This record follows a search through 9 crystals that contain tin for a minimum direct gap of 2.6 eV, within 0.1 eV. Each candidate is calculated in turn with vdW-DF-cx, using SIESTA.

We already have the volume per atom of every candidate from earlier calculations. These values are:

```
candidate  structure  volume per atom (Å³)
GeSnO3          C2/m                13.473
K2SnF6         P-3m1                15.677
Si3Sn          P-4m2                23.906
SnBiSbTe4        R3m                33.258
Sc2GeSnO7         Cm                13.403
Sn2TeSe       Pmn2_1                29.589
GeSnTe2           Cm                29.886
Ba2SnO4       I4/mmm                16.708
SiSn        wurtzite                27.689
```

The choice is guided by what earlier results show for crystals that contain tin: where the volume per atom is larger, the minimum direct gap is mostly smaller. The search begins with Si3Sn, and the result is 0.5 eV. Too low. Moving to a smaller volume per atom, the search takes Sc2GeSnO7, at 13.403 Å³, which returns 3.1 eV. A straight line through the last two results puts the target at a volume per atom of about 15.423 Å³. Of the remaining candidates, K2SnF6 comes nearest (15.677 Å³), and it gives 4.8 eV. K2SnF6 moves the result away from the target, against what its volume per atom would suggest. The search continues with this in mind. Since the result exceeds the target, the next choice is Ba2SnO4, whose volume per atom of 16.708 Å³ is larger. It yields 2.6 eV. So this is the crystal that was looked for, and no further candidates need to be checked.